A search was made among 15 crystals that contain tellurium for a band gap of 0.55 eV, within 0.04 eV, with each candidate calculated in turn using PBE in Quantum ESPRESSO. The following table records the formation energy of the candidates, taken from calculations made earlier.

```
candidate,structure,formation energy (eV/atom)
Zn3Cd4Te7,Imm2,-0.44
Pb4TeSe2S,R3m,-0.52
Li4Te6CO,P-62m,-0.24
SnPbTeSe,P4/mmm,-0.39
KInTe2,I4/mcm,-0.70
Hg4TeSeS2,R3m,-0.13
MgZnCd2Te4,Cm,-0.55
Be3Cd4Te6Se,R3m,-0.35
SrLi3GaTe4,P-43m,-0.73
Mg2Zn2TeS3,Pmm2,-0.96
ZnCdTeSe,I-4m2,-0.52
CdHg4TeS4,R3m,-0.21
Ni2SbTe2,P6_3/mmc,-0.23
AlAgTeSe,Cc,-0.47
CoPb2TeO6,Fm-3m,-0.87
```

In earlier results for crystals that contain tellurium, crystals whose formation energy was higher mostly had a smaller band gap. Candidates were chosen with this in mind. CdHg4TeS4 was calculated first, and its band gap was found to be 0.00 eV. Being too low, the result led to the choice of Pb4TeSe2S, a crystal with a lower formation energy of -0.52 eV/atom, which yielded 0.55 eV. This result identified the crystal that had been sought, after two runs.